Screening crystals of the NiAs type for a target density

Among 11 crystals of the NiAs type, one with a density of 8.040 g/cm³, within 0.300 g/cm³, was sought. Candidates were calculated one after another with r2SCAN+SOC, using the unnamed code.

The candidates are listed below with their known mean atomic mass.

\begin{tabular}{lr}
\hline
candidate & mean atomic mass (u) \\
\hline
ZrSe & 85.1 \\
NbPt & 144.0 \\
CuSn & 91.1 \\
ZrN & 52.6 \\
AuSi & 112.5 \\
NbN & 53.5 \\
CaTe & 83.8 \\
NbS & 62.5 \\
AuBi & 203.0 \\
AuSn & 157.8 \\
IrPb & 199.7 \\
\hline
\end{tabular}

Among crystals of the NiAs type, a higher mean atomic mass had mostly gone with a higher density in earlier results. The choice was guided by this.

The search began with IrPb, which gave 15.775 g/cm³.

The value lay above the target, so CaTe, with a lower mean atomic mass (83.8 u), followed. It gave 4.244 g/cm³.

The straight line through the last two points reached the target at a mean atomic mass near 122.0 u. The next candidate was therefore AuSi, whose mean atomic mass is 112.5 u. It gave 10.528 g/cm³.

A linear estimate from the last two results placed the target near a mean atomic mass of 101.1 u. The closest candidate left was CuSn, with 91.1 u, which gave 8.152 g/cm³.

The crystal therefore met the requirement, and the search stopped here.